### Search among crystals that contain ruthenium for a target maximum zone-centre phonon frequency without LO shift

We require a crystal, from 12 crystals that contain ruthenium, whose maximum zone-centre phonon frequency without LO shift is 544 cm⁻¹ (tolerance 10 cm⁻¹). Each candidate is calculated in turn with UPET 0.3.1 at the PET-OMat-S level. The mean nearest-neighbour distance of each candidate is known from earlier calculations and is listed below.

```json
[
  {"candidate": "NiIrRu2 (Pmm2)", "mean nearest-neighbour distance (Å)": 2.61},
  {"candidate": "LaRu2BiO6 (R32)", "mean nearest-neighbour distance (Å)": 2.12},
  {"candidate": "Ru3OsSb8 (C2/m)", "mean nearest-neighbour distance (Å)": 2.65},
  {"candidate": "Ni9PtRu2 (P4/mmm)", "mean nearest-neighbour distance (Å)": 2.53},
  {"candidate": "CuAgIrRu (P4mm)", "mean nearest-neighbour distance (Å)": 2.66},
  {"candidate": "Nb2Co3Ru (P6_3/mmc)", "mean nearest-neighbour distance (Å)": 2.51},
  {"candidate": "Al2CuRu (Cmme)", "mean nearest-neighbour distance (Å)": 2.56},
  {"candidate": "Ru3GaC (Pm-3m)", "mean nearest-neighbour distance (Å)": 2.18},
  {"candidate": "Ni3RuSi4 (R3)", "mean nearest-neighbour distance (Å)": 2.37},
  {"candidate": "HfVRuN3 (P3m1)", "mean nearest-neighbour distance (Å)": 2.12},
  {"candidate": "TaRuW (P3m1)", "mean nearest-neighbour distance (Å)": 2.74},
  {"candidate": "Ni2PtRu2Si10 (R3m)", "mean nearest-neighbour distance (Å)": 2.39}
]
```

Past results for crystals that contain ruthenium suggest that a larger mean nearest-neighbour distance mostly means a lower maximum zone-centre phonon frequency without LO shift, and this is used to guide the search.

We began with CuAgIrRu, which gives 237 cm⁻¹. The value falls short of the target. We therefore moved to Ru3GaC, whose mean nearest-neighbour distance is smaller at 2.18 Å, and obtained 520 cm⁻¹. This is below the target, so a crystal with a smaller mean nearest-neighbour distance was chosen next: LaRu2BiO6, whose mean nearest-neighbour distance is 2.12 Å. It gives 545 cm⁻¹. This crystal meets the requirement, and no further candidates need checking.